Locating a crystal of a given density among crystals of space group R-3m

The target is a density of 3.24 g/cm³, within 0.20 g/cm³, among 10 crystals of space group R-3m. We evaluate the candidates singly with LDA in the unnamed plane-wave code.

The known mean atomic mass of all candidates appears in the table below.

| candidate | mean atomic mass (u) |
|---|---|
| P | 31.0 |
| Ti8C5 | 34.1 |
| MgIn2N2 | 56.4 |
| Bi4Se3 | 153.3 |
| As | 74.9 |
| NaLiCl2 | 25.2 |
| Si | 28.1 |
| O | 16.0 |
| CaC2 | 21.4 |
| Te | 127.6 |

Among crystals of space group R-3m, a higher mean atomic mass mostly goes with a higher density, according to earlier results. The search uses this to pick the next candidate.

The search starts with CaC2 and yields 2.24 g/cm³. The result falls short of the target. We therefore pick Ti8C5, whose mean atomic mass is higher at 34.1 u, and obtain 4.80 g/cm³. A linear estimate from the last two results suggests a mean atomic mass of about 26.4 u. Among those left, NaLiCl2 is closest with 25.2 u. Its result is 2.35 g/cm³. A linear estimate from the last two results suggests a mean atomic mass of about 28.4 u. Among those left, Si is nearest, at 28.1 u. Its result is 2.47 g/cm³. Too low. The next candidate, P, has a higher mean atomic mass (31.0 u) and yields 3.36 g/cm³. This crystal meets 3.24 g/cm³, and the search concludes.